We determine the thickness of a film with (001) faces at which the density of states near the Fermi level of ZrSi2 (Cmcm) reaches 0.54 states/eV per atom to within 0.01 states/eV per atom, using AM05 calculations in SIESTA. The geometries used here were obtained from earlier relaxations with PBE. Runs are available exclusively at 3.7, 5.5, 7.4 and 9.2 Å, and no intermediate settings were examined.

Starting at 9.2 Å, we obtain 0.38 states/eV per atom. The starting setting lay at the end of the available range and produced a value that was too low. Only settings on one side are thus admissible, and 5.5 Å, tested next, gives 0.50 states/eV per atom. The direction of the last step was correct but its size too small. Continuing to 3.7 Å gives 0.54 states/eV per atom. Agreement with 0.54 states/eV per atom is thus achieved within the tolerance, concluding the search after three runs.